# Finding a crystal with a given formation energy among crystals that contain niobium

There are 12 crystals that contain niobium to choose from. The aim is a formation energy of −2.28 eV/atom, within 0.10 eV/atom. Candidates are calculated one after the other with PBEsol in VASP.

We know the mean atomic mass of each candidate in advance. The table shows these values.

```
candidate,structure,mean atomic mass (u)
LiNbO3,C2/m,29.6
Nb2SeC,Imm2,69.2
Ta2NbAl2W3,C2,132.5
Ta2NbVO8,Cmmm,52.8
NbWO4,Pmn2_1,56.8
Ta5Nb,P2/m,166.3
RbCaHfNbO6,F-43m,49.3
ZrNbN2,P3m1,53.0
NbGaCS,R3m,51.7
NbReW2,P4mm,161.7
Nb7Au,Im-3m,105.9
SrNbO3,Cmcm,45.7
```

We use a rule from earlier results for crystals that contain niobium. In these crystals, the formation energy mostly rises with the mean atomic mass. So a higher mean atomic mass points to a higher formation energy.

Ta5Nb is the first candidate. It gives a formation energy of 0.00 eV/atom.

The value lies above the target. So the next candidate should have a lower mean atomic mass. We take Nb2SeC, whose mean atomic mass is 69.2 u. The result is −0.48 eV/atom.

This result is too high. A crystal with a lower mean atomic mass is tried next. That is LiNbO3, with a mean atomic mass of 29.6 u. It gives −2.63 eV/atom.

A linear estimate from the last two results points to a mean atomic mass of about 36.0 u. The closest remaining candidate is SrNbO3, with 45.7 u. Its result is −2.85 eV/atom.

The result for SrNbO3 is further from the target than before. This runs against the rule of thumb. Other factors besides the mean atomic mass play a part. The search continues. Since the result is too low, the next candidate has a higher mean atomic mass. It is NbWO4, whose mean atomic mass is 56.8 u. The calculation gives −2.29 eV/atom.

This value is close enough to −2.28 eV/atom. The search is complete after five runs.